The mean nearest-neighbour distance of AlCoCuAg (I-4m2) depends on the biaxial strain in the (001) plane. Runs with PET-OMat-S in UPET are used to find where it comes to 2.606 Å, within 0.005 Å. Runs can only be done at -2, -1, 0, +1 and +2 %. Nothing in between is available.

Starting at +1 %, the calculation returns 2.633 Å. So far the result is too high. It is known that stretching a crystal usually moves its atoms apart. This points to 0 % as the next setting, and it gives 2.607 Å. This lies within the tolerance, and the search ends.